## Finding the thickness of a hydrogen-capped film with (100) faces that gives Si3Sn (P2/m) the ionisation energy I want

The question is at which thickness of a hydrogen-capped film with (100) faces the ionisation energy of Si3Sn (P2/m) reaches 4.588 eV, within 0.030 eV, and SCAN calculations in VASP are used to find it. Before these calculations, all structures had been relaxed with r2SCAN. Keep in mind that the available settings are limited to 5.7, 11.4, 17.1 and 22.8 Å.

The search begins at 22.8 Å, which gives 4.435 eV.

The first run used the setting at the very end of the range, and its result was too low, so the search continued with the settings on the only side left, beginning with 17.1 Å. It gave 4.484 eV.

The change was in the right direction, though not enough of it, so the next run continues to 11.4 Å. The result is 4.598 eV.

This is close enough to the target of 4.588 eV, and the search ends after three runs.